### The effective electron mass of crystals that contain indium: finding a suitable crystal

Our task is to find, among 12 crystals that contain indium, a crystal whose effective electron mass equals 0.500 mₑ within 0.010 mₑ. Calculations with optB88-vdW in SIESTA 5.4.2 are carried out for one candidate at a time. We begin from the values of band gap found in earlier calculations, which are given for each candidate in the table.

```
candidate,structure,band gap (eV)
InCu7O4,C2/m,0.626
Sc2GaInO6,R3,2.953
Ga3InB2N6,P3m1,0.953
InF3,R-3c,3.805
Sc2AlInN4,Cmmm,0.943
Ga2InN3,I-4m2,0.536
LaScIn2O6,R3,2.360
Zn2InPN4,I-4,1.445
ScGaIn2O6,R3,2.134
Sc2InN3,P-3m1,1.073
Ga3InSeS3,P3m1,0.809
Al2GaInN4,Pm,1.658
```

The choice is guided by a tendency seen in earlier results for crystals that contain indium: a larger band gap mostly goes with a larger effective electron mass.

For Zn2InPN4, the first candidate, the effective electron mass is found to be 0.230 mₑ. The value lies below the target, which points to a crystal with a larger band gap. For InF3, with 3.805 eV, the result is 0.506 mₑ. This crystal is therefore the one sought, and the search ends here.